Looking through crystals that contain indium for the right band gap

Which of these 13 crystals that contain indium has a band gap of 0.9 eV, within 0.1 eV? We calculate the band gap one candidate at a time with MS1 in VASP. For each candidate, the mean nearest-neighbour distance is known from calculations done before. The values are:

| candidate | structure | mean nearest-neighbour distance (Å) |
|---|---|---|
| InCu2 | P4/nmm | 2.56 |
| In2O3 | C2/m | 2.10 |
| YSc3InN5 | R3m | 2.30 |
| InAs | zinc blende | 2.66 |
| In6SbAs3P2 | P3m1 | 2.63 |
| In2Ru | Fddd | 2.78 |
| Ba3In2O6 | I4/mmm | 2.26 |
| In2Se3 | C2/m | 2.63 |
| Sc3AlInN5 | R3m | 2.22 |
| Sc3GaInN5 | R3m | 2.24 |
| InP | zinc blende | 2.57 |
| InAuTe2 | I-42d | 2.74 |
| In2AsP | P-4m2 | 2.60 |

Earlier results for crystals that contain indium show that those with a larger mean nearest-neighbour distance mostly have a smaller band gap. We use this to guide the choice.

Starting with In2AsP, we get a band gap of 0.4 eV. To bring the value up to the target, we chose a crystal with a smaller mean nearest-neighbour distance, namely YSc3InN5 at 2.30 Å. The result is 0.9 eV. So this is the crystal we were looking for, and the search ends after two runs.